We determine the biaxial strain in the (10-10) plane at which MnFeAs (P-62m) has a density of 7.948 g/cm³. The tolerance is 0.009 g/cm³. Calculations use PBE as implemented in VASP 6.6.1. Calculations are available only at -0.75, 0, +0.75 and +1.5 %.

We start at 0 %. This gives 7.883 g/cm³.

The result to date is too low. The next step follows from the fact that stretching a crystal usually lowers its density. Setting −0.75 % gives 7.947 g/cm³.

The target, 7.948 g/cm³, is thus met within the tolerance. In total the search took two runs.